The target was a band gap of 3.683 eV for MgZn2CdS4 (I-42m), within 0.010 eV, reached by varying the biaxial strain in the (001) plane. The calculations used TASK in GPAW. Structure relaxation had been done earlier with HSE06. Runs were possible only at 0, +0.75, +1.5 and +2.25 %.

Run 1 was made at +0.75 % and gave 3.712 eV. Since the result was too high and the direction was not yet known, a run at +2.25 % was added. It returned 3.601 eV. Results at +0.75 % and +2.25 % lay above and below the target, so +1.5 % was chosen next, giving 3.656 eV. No setting met the tolerance. The target of 3.683 eV lay between the results for +0.75 % and +1.5 %, two neighbouring settings, but neither result came within the tolerance. The closest was +1.5 %, at 3.656 eV. A linear interpolation between the two results reached the target at about +1.14 %.